We search 10 crystals of space group R-3c for a maximum zone-centre phonon frequency without LO shift of 1427.93 cm⁻¹, within 30.00 cm⁻¹. Candidates are calculated one by one with PET-MAD-S 1.6 in UPET 0.3.1. From earlier calculations, the candidates have these mean nearest-neighbour distances:

```
candidate  mean nearest-neighbour distance (Å)
ScBS3                                    1.975
Ti2O3                                    2.014
Au2I3                                    2.906
MgSiO3                                   1.683
VAl5                                     2.696
Sr3Mo2O9                                 2.042
In2S3                                    2.563
YAlO3                                    1.961
MgCO3                                    1.447
Sc2O3                                    2.064
```

In crystals of space group R-3c, a larger mean nearest-neighbour distance tends to come with a lower maximum zone-centre phonon frequency without LO shift. Earlier results show this, and it steers the next pick.

The first calculation, for YAlO3, gives a maximum zone-centre phonon frequency without LO shift of 774.49 cm⁻¹. The result falls short of the target, so a smaller mean nearest-neighbour distance is needed. MgCO3 has 1.447 Å and gives 1440.94 cm⁻¹. The target was 1427.93 cm⁻¹, and this crystal meets it. We stop after two runs.